For Al2Ir (antifluorite), we search for the strain along [111] under uniaxial stress that brings the density to 8.114 g/cm³ within 0.005 g/cm³. Each run is a PBEsol calculation in GPAW. Only the settings -2, -1, 0, +1 and +2 % can be computed, and the search is restricted to these values.

The search begins at 0 %, with a result of 8.157 g/cm³.
The result so far is too high, and stretching a crystal usually lowers its density. On that basis the search continues with +2 %, which returns 8.111 g/cm³.
That is close enough to the target of 8.114 g/cm³, and the search stops after two runs.
Interpolation between the runs puts exactly 8.114 g/cm³ at roughly +1.87 %.